**Finding a crystal with a target volume per atom among crystals of space group P3m1**

The task is to find which of 14 crystals of space group P3m1 reaches a volume per atom of 11.491 Å³ ±0.700 Å³. Candidates are run one by one with optB88-vdW in SIESTA 5.4.2.

The table gives the mean atomic mass, known beforehand for all candidates.

| candidate | mean atomic mass (u) |
|---|---|
| NaInBr4 | 76.2 |
| Ga3InSe2S2 | 68.3 |
| AlGa2N3 | 34.7 |
| HfSiC2 | 57.6 |
| AlGa2P3 | 43.2 |
| HfTa4NbC6 | 88.9 |
| ZnBeTeSe | 70.2 |
| Hf2TeS3 | 96.8 |
| ZrHgCO | 80.0 |
| AlGaInAs3 | 72.7 |
| GaInBi2 | 150.6 |
| AlGa2As3 | 65.2 |
| MgGePN | 35.5 |
| Zn2Cd3HgSe6 | 95.2 |

Going by past results for crystals of space group P3m1, those with a higher mean atomic mass mostly show a larger volume per atom, and the candidate is chosen accordingly.

First up: Zn2Cd3HgSe6, giving 27.903 Å³.

Since the value is too high, the next candidate is AlGa2N3, whose mean atomic mass is lower (34.7 u). Result: 11.489 Å³.

This crystal fits, so the search stops.